Target lattice parameter a for ZrTiTa2Si2 (Amm2): search over pressure

At which pressure does the lattice parameter a of ZrTiTa2Si2 (Amm2) come to 4.41 Å, within 0.01 Å? Calculations with PET-MAD-S 1.6 in UPET 0.3.1 are used to answer this. Runs can be performed at 0, 3, 6, 9 and 12 GPa, and at no other setting.

A first calculation at 0 GPa gives 4.55 Å. It is known that pressure usually shortens the lattice parameters. As the value was too high, the search moved to 6 GPa, and the result was 4.45 Å. Linear estimation from the last two runs places the target near 8.4 GPa. The closest available setting, 9 GPa, gives 4.41 Å. This meets the target within the tolerance. In total, three runs were needed.

Table of all runs, listed in the order in which they were carried out:

| pressure (GPa) | a (Å) |
|---|---|
| 0 | 4.55 |
| 6 | 4.45 |
| 9 | 4.41 |